The target is a mean nearest-neighbour distance of 2.5697 Å for CdS (zinc blende), to within 0.0004 Å. Runs with PW91 in Quantum ESPRESSO 7.5 at different values of the strain along [001] under uniaxial stress are used to locate it. The available settings for this search are -3, -1.5, 0, +1.5 and +3 %, so the answer has to be taken from these alone.

The initial setting is 0 %, and it gives 2.5674 Å. Because stretching a crystal usually moves its atoms apart, a result that is too low tells us which side of the range to try next. We therefore choose +1.5 % and obtain 2.5698 Å. This is within the tolerance, and the search ends with two runs in total. If the runs are interpolated, 2.5697 Å itself corresponds to roughly +1.44 %.